Searching over share of O replaced by Te for a target mean nearest-neighbour distance in Li2O (antifluorite)

Our question: at what share of O replaced by Te does the mean nearest-neighbour distance of Li2O (antifluorite) reach 2.799 Å, within 0.040 Å? We answer it with PBEsol calculations in VASP. Runs are possible at 0, 25, 75 and 100 %, and at no other setting.

Run one, at 75 %, gives 2.395 Å.

The value is below the target. With a single point we cannot yet see the direction. We try 100 %. The result is 2.791 Å. This is within the tolerance, and the search ends. In total we made two runs.